Selecting from crystals that contain hafnium by their maximum zone-centre phonon frequency without LO shift

Using PET-OMat-S in UPET 0.3.1, we calculate the maximum zone-centre phonon frequency without LO shift of 14 crystals that contain hafnium one at a time until one comes to 612.27 cm⁻¹, within 10.00 cm⁻¹.

From earlier calculations, the bulk modulus of each candidate is already known, and the table below lists these values.

| candidate | structure | bulk modulus (GPa) |
|---|---|---|
| HfTaC2 | P-6m2 | 218 |
| ZrHfIn6 | I4mm | 75 |
| HfRu2N3 | P-3m1 | 294 |
| ZrHfAl2Pd2 | P-62m | 131 |
| HfTi2C2N | I4mm | 243 |
| Hf5CN4 | I4/m | 251 |
| Hf2W3Si10 | C2/m | 172 |
| HfWO4 | P4/nmm | 249 |
| ZrHfSi4 | F222 | 123 |
| HfTiCr2N4 | P2/m | 250 |
| Hf2NbCN2 | P3m1 | 251 |
| ZrHfMo2O8 | Pmmm | 251 |
| HfCo4Ge6 | I-42m | 135 |
| ZrHf3N4 | I4/mmm | 251 |

For crystals that contain hafnium, earlier results suggest that the maximum zone-centre phonon frequency without LO shift is mostly higher where the bulk modulus is higher. We let this guide the search.

1. Our first choice is ZrHfIn6. Its maximum zone-centre phonon frequency without LO shift is 162.86 cm⁻¹.
2. The result is below the target, so we pick a crystal with a higher bulk modulus. Hf5CN4, at 251 GPa, gives 605.79 cm⁻¹.

This is the crystal we were looking for, and the search ends here.